### Searching crystals of three elements for a target minimum direct gap

Which of 12 crystals of three elements has a minimum direct gap of 1.550 eV, to within 0.200 eV? Calculations with HSE06@PBE in GPAW 26.7.0, one candidate at a time, answer this. The geometries used here come from an earlier relaxation with r2SCAN.

For every candidate, the mean atomic mass is known in advance and is listed below.

| candidate | mean atomic mass (u) |
|---|---|
| Li6BiSb (R-3m) | 47 |
| Al2SbAs (P-4m2) | 63 |
| CsCaCl3 (cubic perovskite) | 56 |
| NaAsF4 (R-3m) | 29 |
| GeSn2N4 (P2_1/m) | 52 |
| RbYS2 (R-3m) | 60 |
| Sr2Br2O (Cmmm) | 70 |
| ZnCd2S3 (I-4m2) | 64 |
| Cd4SeS3 (P3m1) | 78 |
| SrGeO3 (P6_3mc) | 42 |
| Ca2SiO4 (I4/mmm) | 25 |
| LaAlO3 (R3m) | 43 |

Earlier results for crystals of three elements show that those with a higher mean atomic mass mostly have a smaller minimum direct gap, which guides the choice.

1. Starting with Sr2Br2O, the result is 4.950 eV.
2. The result is too high. Choosing a higher mean atomic mass, we take Cd4SeS3, whose mean atomic mass is 78 u, and get 1.625 eV.

The result meets the target of 1.550 eV, so this is the crystal we wanted.